# Tuning the strain normal to the plane of Ga6AsP2N3 (P3m1) by biaxial strain in the (0001) plane

The question is which biaxial strain in the (0001) plane brings the strain normal to the plane of Ga6AsP2N3 (P3m1) to 0.53 %, with a tolerance of 0.10 %. It is answered with r2SCAN calculations in VASP 6.6.1. No runs can be made at settings other than -2.4, -1.2, +1.2 and +2.4 %.

A first run at +2.4 % yields -1.14 %. So far the result is too low. It is known that a crystal that is stretched in a plane usually gets thinner across it. This points to -1.2 % as the next setting, and it gives 0.55 %. This run is within the tolerance. No further settings are tried. Exactly 0.53 % would correspond to about -1.16 %, by interpolation between runs.